Task: find the biaxial strain in the (0001) plane at which the density of La2Ni7 (R-3m) reaches 8.80 g/cm³, within 0.02 g/cm³. Calculations use PBEsol in VASP. Results can be obtained only for -2, -1, 0, +1 and +2 %.

At +2 %, the first calculation gives 8.70 g/cm³. It is known that stretching a crystal usually lowers its density. The value is too low, so 0 % is the next setting. It gives 8.89 g/cm³. The last two points, joined by a straight line, hit the target near +0.9 %. Next run: +1 %. Result: 8.79 g/cm³. That meets the target of 8.80 g/cm³ within the tolerance. No further runs are needed.